Finding the biaxial strain in the (001) plane that gives CoNi5Ir2Si8 (Pm) the mean nearest-neighbour distance we want

To find the biaxial strain in the (001) plane at which the mean nearest-neighbour distance of CoNi5Ir2Si8 (Pm) comes to 2.300 Å (within 0.001 Å), I did a series of PBEsol calculations with VASP. Only 0, +1.5, +3 and +4.5 % are available as settings for these runs.

First I tried 0 % and got 2.286 Å. With the current value too low, and given that stretching a crystal usually moves its atoms apart, the sensible next step was +3 %. It produced 2.304 Å. The results at 0 % and +3 % bracket the target, so +1.5 % came next. That gave 2.300 Å. Since that falls inside the tolerance, no further runs were needed. In total it took three runs.

In case it helps, the table below has each of these runs, in the order they were made.

```
strain (%)  mean nearest-neighbour distance (Å)
0                                         2.286
3                                         2.304
1.5                                       2.300
```